Adjustment of strain along [1-100] under uniaxial stress toward a set uniaxial stress for Zn3CdSe3S (R3m)

This search sought the strain along [1-100] under uniaxial stress giving Zn3CdSe3S (R3m) a uniaxial stress of 0.7 GPa, within 0.1 GPa. All runs used SevenNet-l3i5 with SevenNet. Runs were possible only at -2, -1, +1 and +2 %.

A first calculation at -2 % returned -1.1 GPa.
The value so far was too low. Since more stretching needs more tensile stress, the next run used -1 %, which gave -0.5 GPa.
A straight line through the last two runs reached the target at about +1.0 %. The nearest available setting, +1 %, gave 0.5 GPa.
The result moved toward the target but fell short. A run further on, at +2 %, gave 1.1 GPa.
No available setting satisfied the tolerance. The two neighbouring runs, +1 % and +2 %, enclosed 0.7 GPa between them. The nearer result belonged to +1 % (0.5 GPa), and linear interpolation indicated about +1.3 %.

For reference, each run is listed below in order of execution.

| strain (%) | uniaxial stress (GPa) |
|---|---|
| -2 | -1.1 |
| -1 | -0.5 |
| 1 | 0.5 |
| 2 | 1.1 |